This search determined the biaxial strain in the (100) plane at which the minimum direct gap of Ag2GeS3 (Cmc2_1) equalled 0.919 eV within 0.004 eV, using revTPSS in VASP. Before these calculations, all structures had been relaxed using HSE06. The available settings were limited to 0, +0.8, +1.6 and +2.4 %, and no runs were made at other values.

A first calculation at +2.4 % yielded 0.854 eV. The first run, at an extreme setting, had fallen short of the target. With only one direction open, +0.8 % came next. Its result was 0.919 eV. With this value inside the tolerance, the search was complete after two runs.